To find where the volume per atom of TiSnPbC (Pmm2) equals 21.435 Å³ within 0.040 Å³, we vary the pressure and calculate each setting with PBE+D3(BJ) in the unnamed plane-wave code. We compute this quantity only at 0, 1, 2 and 3 GPa.

The first run, at 0 GPa, gives 21.717 Å³. Because pressure lowers the volume per atom and the present value is too high, we choose 2 GPa as the next setting. It gives 21.121 Å³. A linear estimate from the last two runs puts the target near 0.9 GPa, so we run at 1 GPa, the closest available setting, and obtain 21.408 Å³. This run satisfies the tolerance and completes the search.

For reference, the table below gives each run in chronological order.

| pressure (GPa) | volume per atom (Å³) |
|---|---|
| 0 | 21.717 |
| 2 | 21.121 |
| 1 | 21.408 |